The question is which of 10 crystals that contain germanium reaches a minimum direct gap of 3.8 eV within 0.2 eV. Calculations with HSEsol in the unnamed code address one candidate at a time. Before these calculations, all structures had been relaxed with r2SCAN.

Candidates and their known mean atomic mass:

```
candidate  structure  mean atomic mass (u)
ZrHfGe2O8       C2/m                    45
Si2GeO6         C222                    25
HfGe2N4          R3m                    54
SiGe              Cm                    50
GeO2            Pbcn                    35
Si2Ge           C2/m                    43
HfGe3O8       I4/mmm                    44
Al2GeO4F2       Pnma                    25
Ge2C3           R-3m                    36
Y2SiGeO7          Cm                    36
```

Among crystals that contain germanium, a higher mean atomic mass mostly goes with a smaller minimum direct gap, according to earlier results. The search uses this. The search begins with Al2GeO4F2, which gives 6.4 eV. A candidate with a higher mean atomic mass should bring the value down. The next one is Ge2C3, whose mean atomic mass is 36 u, and it gives 1.2 eV. Below target. GeO2, whose mean atomic mass is lower at 35 u, gives 3.9 eV. With a target of 3.8 eV, this crystal meets the criterion, and no further crystals are needed.